Using PET-OMat-S in UPET, we go through 9 crystals of space group R-3m one at a time, looking for a shear modulus of 32.1 GPa within 2.0 GPa.

The table lists the volume per atom of each candidate, as known from earlier calculations.

```
candidate   volume per atom (Å³)
AlCu2Ru                     12.9
Cu4Ru                       12.4
Li4InAuPb2                  19.4
ZnBe6Ni                      8.9
Pb5Se4S                     29.4
RbBiSe2                     33.0
CoPtSi2Ge2                  15.7
Ge2Pb3Te5                   31.9
V5C2N3                       8.9
```

We can use a trend from earlier results. For crystals of space group R-3m, the shear modulus is mostly lower where the volume per atom is larger.

The first candidate is AlCu2Ru, and its shear modulus comes out as 44.0 GPa. The value is too high. Going to a larger volume per atom, the next candidate is CoPtSi2Ge2 at 15.7 Å³, giving 32.1 GPa. Close enough to 32.1 GPa. This crystal is the one we were after.